At which strain along [010] under uniaxial stress does the density of ZrSi2O6 (C2) reach 2.771 g/cm³, within 0.005 g/cm³? PBEsol calculations in GPAW answer this. Calculations are available only at the following settings: 0, +1.2, +2.4 and +3.6 %.

Starting at 0 %, the value comes out as 2.881 g/cm³. The value so far is too high. Since stretching a crystal usually lowers its density, the next run uses +1.2 %, which gives 2.844 g/cm³.

A linear estimate from the last two runs points to about +3.6 %. The closest setting available is +3.6 %, which gives 2.771 g/cm³. The target of 2.771 g/cm³ is thus met within the tolerance, and the search stops here.